## Searching crystals that contain sulfur for a wanted formation energy

We search 14 crystals that contain sulfur for a formation energy of -1.19 eV/atom, allowing 0.07 eV/atom either way. One candidate at a time, the formation energy is calculated with PBEsol in Quantum ESPRESSO. Here are the values of volume per atom for the candidates, known from earlier calculations.

```
candidate     structure  volume per atom (Å³)
SrMgSO              R3m                 17.33
Mg6TeSe2S3           Cm                 25.28
SnS         zinc blende                 32.92
MgZn2S3           I-4m2                 20.21
Cd4TeSe2S            Cm                 28.73
CsLi2CuS2         P-6m2                 21.77
Hg4Te2SeS          Amm2                 30.84
BaMgSO              R3m                 19.61
NbSO               Cmmm                 15.16
ZnCr2S4          spinel                 17.22
CaCrS4         I4_1/amd                 23.67
Hf2As2S           P-3m1                 21.43
Ti5Se3S              Cm                 17.08
ScPb3S4           Pm-3m                 23.76
```

For crystals that contain sulfur, earlier results point to a simple trend: the volume per atom and the formation energy tend to rise together, so a larger volume per atom mostly means a higher formation energy. That trend guides our choice. The search opens with CaCrS4, whose calculated formation energy is -0.83 eV/atom. The value lies above the target, so we turn to MgZn2S3, whose volume per atom of 20.21 Å³ is smaller. It comes out at -1.01 eV/atom. From a straight line through the previous two results, the target should sit at a volume per atom near 16.75 Å³. The best match left is Ti5Se3S, whose volume per atom is 17.08 Å³, and it gives -1.21 eV/atom. This crystal matches the target of -1.19 eV/atom, so the search ends after three runs.